### The isotropic strain at which RhSi (Pnma) reaches a chosen shortest interatomic distance

At which isotropic strain does RhSi (Pnma) have a shortest interatomic distance of 2.329 Å, within 0.005 Å? To find out, we run PBEsol calculations in the unnamed code at several settings. Here the available settings are -4.14, -3, -0.29 and 0 %, and results exist for no others.

At 0 %, the first run gives a value of 2.409 Å. We know that stretching the lattice lengthens the bonds. With the value so far too high, this tells us to continue with -0.29 %, and that run yields 2.402 Å.

On a straight line through the last two points, the target lies at about -3.31 %. The closest setting we can use is -3 %, and there the result is 2.345 Å. Drawing a straight line through the last two results, we expect the target near -3.76 %. We therefore run at -4.14 %, the closest available setting, and obtain 2.320 Å. Although 2.329 Å falls between the results for the neighbouring settings -4.14 % and -3 %, neither of them comes within the tolerance, so the search ends without a match. Of the two, -4.14 % comes closest with 2.320 Å, and interpolating linearly between them puts the target near -3.73 %.